Goal: among 13 crystals that contain indium, find one with a bulk modulus of 173 GPa (tolerance 4 GPa). Each candidate is calculated separately in MACE 0.3.16 at the MACE-MPA-0 level.

Known formation energy values for the candidates, from earlier calculations:

```
candidate,structure,formation energy (eV/atom)
Al3In3AsP5,P3m1,-0.38
In2NiAg,P2/m,-0.06
MgInNi2,Heusler,-0.20
LiInPt2,P4/mmm,-0.61
YAl2InO6,P-3m1,-2.88
AlGaIn2As4,P-42m,-0.31
In6Sb5N,P31m,-0.04
InNi3Bi,P-6m2,0.06
In4GeO8,C2/m,-1.66
AlGaInAs3,Imm2,-0.34
YIn2N3,P-3m1,-0.39
In3NiAg,P3m1,-0.05
Al5In,P2/m,0.10
```

Earlier results for crystals that contain indium show that those with a higher formation energy mostly have a lower bulk modulus. This guides the choice. Run 1 is In3NiAg. Result: 71 GPa. The result is below target. Next comes YAl2InO6, whose formation energy is lower at −2.88 eV/atom, and it gives 174 GPa. Close enough to 173 GPa, so this crystal is the answer. Stopped after two runs.